SiC (P6_3mc): search over biaxial strain in the (0001) plane for a target in-plane stress

The question was at which biaxial strain in the (0001) plane the in-plane stress of SiC (P6_3mc) came to 5.8 GPa, within 0.6 GPa. This was answered by PBEsol calculations in CP2K 2026.2. Only the settings -1, -0.5, +0.5 and +1 % were available for runs.

Run 1 was made at -0.5 % and gave -3.0 GPa. Result too low. Because more stretching needs more tensile stress, the search moved to +1 %, which returned 5.6 GPa. That met the target within the tolerance. The search was closed after two runs.